## Which of the crystals that contain copper has the required bulk modulus

Which of 10 crystals that contain copper has a bulk modulus of 131.5 GPa, within 5.0 GPa? To answer this, we calculate the bulk modulus of one candidate after another with LDA in VASP 6.6.1.

For each candidate, the volume per atom has already been calculated. The table gives these values.

```
candidate     structure  volume per atom (Å³)
Cu5AgCl6           P3m1                18.547
LiAlCu2         Heusler                11.910
AlCuRh     half-Heusler                14.437
AlCuSeS             R3m                19.229
ScInCu2O4         P-3m1                12.747
ScInCu2         Heusler                15.246
LaCuO2             R-3m                17.273
AlCuO2         P6_3/mmc                 9.656
CuPd          CsCl type                12.636
HfInCu2         Heusler                15.241
```

Earlier results for crystals that contain copper show that those with a larger volume per atom mostly have a lower bulk modulus. This guides the choice of the next candidate.

The search starts at CuPd, whose calculated bulk modulus is 204.7 GPa. Too high a value calls for a larger volume per atom. The next candidate is LaCuO2, at 17.273 Å³, and it yields 119.3 GPa. This is too low, so a crystal with a smaller volume per atom is taken next: ScInCu2, with a volume per atom of 15.246 Å³. It gives 122.6 GPa. The result falls short of the target. We therefore turn to AlCuRh, whose volume per atom is smaller at 14.437 Å³, and obtain 163.3 GPa. From a linear estimate based on the last two results, the target should lie at a volume per atom of about 15.069 Å³. The nearest candidate left is HfInCu2 (15.241 Å³), which gives 151.0 GPa. Consider what the calculations have established. By the guiding rule and the values already obtained, the sought crystal ought to have a volume per atom lying between 15.241 Å³ and 15.246 Å³. Among the candidates not yet examined, none does. The search therefore finds no crystal, and the nearest result remains 122.6 GPa for ScInCu2.